The question is which biaxial strain in the (11-20) plane gives ScAlN2 (R-3m) a density of 4.21 g/cm³, allowing a deviation of 0.01 g/cm³. I answer it with VASP, at the PBE level. The available settings are limited to -1, 0, +1 and +2 %. No other settings can be run.

Beginning with 0 %, I get 4.15 g/cm³.

Because stretching a crystal usually lowers its density, a value that is too low tells me which side to search. I choose −1 % and obtain 4.21 g/cm³.

This meets the target of 4.21 g/cm³ within the tolerance, so no further run is needed.